Band gap of AlGa3O6 (Cm) as a function of biaxial strain in the (001) plane

We search for the biaxial strain in the (001) plane that brings the band gap of AlGa3O6 (Cm) to 2.759 eV within 0.030 eV, using PBEsol in Quantum ESPRESSO 7.5. The setup permits calculations at -3, -1.5, 0, +1.5 and +3 % and at no other settings.

Starting at 0 %, the result is 2.647 eV. That lies below the target. One run cannot show which way to move, so the next run goes to -3 % and gives 2.867 eV. A straight line through the last two runs reaches the target at about -1.5 %. The nearest available setting is -1.5 %, which gives 2.770 eV. That meets the target of 2.759 eV within the tolerance, and the search stops.

The following table collects all runs from this study in the order they were carried out.

```json
[
  {"strain (%)": 0, "band gap (eV)": 2.647},
  {"strain (%)": -3, "band gap (eV)": 2.867},
  {"strain (%)": -1.5, "band gap (eV)": 2.770}
]
```